The aim of this part is to find the strain along [100] under uniaxial stress at which the uniaxial stress of Nb2VMoO8 (Pm) reaches 1.41 GPa, to within 0.30 GPa, using PBEsol calculations in VASP 6.6.1. Only the settings -2, -1, +1 and +2 % were available for the runs.

I started with a run at -2 %, which gives -2.67 GPa.

Physics gives a clear hint here: more stretching needs more tensile stress. With the value too low, the next setting to try was -1 %, and it produced -1.39 GPa.

From a linear estimate based on the last two runs, the target should be reached at about +1.2 %. Running at the nearest available setting, +1 %, gives 1.49 GPa.

This value is sufficiently close to the target, and so no further runs were needed.